At which pressure does the Fermi velocity of Sn (I4_1/amd) come to 13.197 ×10⁵ m/s, within 0.020 ×10⁵ m/s? This is found out here by a series of calculations with PBEsol, carried out in VASP. Runs are restricted to a fixed set of settings, namely 0, 1, 2 and 3 GPa.

The first run is made at 0 GPa, and a value of 12.901 ×10⁵ m/s is obtained. The first run was made at an end of the range, and the value obtained was too low. Only the settings on one side therefore remain, so 2 GPa is tried next. It gives 13.210 ×10⁵ m/s. This meets the target: at 2 GPa, a value of 13.210 ×10⁵ m/s is obtained.